### Setting the volume per atom of La2O3 (P-3m1) by adjusting the biaxial strain in the (0001) plane

The task is to find the biaxial strain in the (0001) plane at which La2O3 (P-3m1) has a volume per atom of 16.75 Å³, to within 0.03 Å³. The volume per atom is calculated with r2SCAN in the unnamed plane-wave code. Runs are possible at -3, -1.5, 0, +1.5 and +3 % and at no other setting.

The first run, at −1.5 %, gives 16.25 Å³. It is known that stretching a crystal usually gives it more volume. Since the value so far is too low, this points the search toward +1.5 %, and that setting gives 16.60 Å³. A straight line through the last two runs reaches the target at about +2.8 %. The nearest available setting is +3 %, which gives 16.75 Å³. This meets the target of 16.75 Å³ within the tolerance, and the search ends.